Finding the biaxial strain in the (100) plane that gives BaSrF4 (P4/mmm) the wanted density

At which biaxial strain in the (100) plane does the density of BaSrF4 (P4/mmm) reach 4.52 g/cm³, within 0.01 g/cm³? I answer this question with PBE+D3(BJ) calculations in CP2K. I can only run the calculation at the following settings: -1, 0, +1 and +2 %.

My first run is at 0 %. The result is 4.48 g/cm³.

My result is too low at this point. Since stretching a crystal usually lowers its density, the next setting should be −1 %. It gives 4.52 g/cm³. With this I have reached 4.52 g/cm³ within the tolerance, after two runs in all.